**Search over pressure for a target lattice parameter a in TaSe2 (P6_3/mmc)**

The target is a lattice parameter a of 3.396 Å ± 0.002 Å for TaSe2 (P6_3/mmc). The pressure is varied, and each setting is evaluated with PBE+D3(BJ) in GPAW 26.7.0. Of all conceivable settings, runs are possible only at 0, 1, 2 and 4 GPa.

At 1 GPa, the first calculation yielded 3.410 Å.

Because pressure usually shortens the lattice parameters, a result that is too high indicates on which side the next setting lies. 2 GPa was therefore run, giving 3.397 Å. This is within the tolerance of the target, and the search was ended after two runs.